Goal for AlInO3 (R3c): find the pressure at which its density reaches 6.31 g/cm³, within 0.02 g/cm³. We calculate this with PBE in VASP. The available settings are limited to 0, 5, 10 and 15 GPa, and the answer must be sought among these.

Run 1 at 15 GPa gives 6.47 g/cm³. With the value too high and knowing that pressure raises the density, we step over to 10 GPa. That run gives 6.32 g/cm³. This falls within the tolerance of the target, and the search ends after two runs.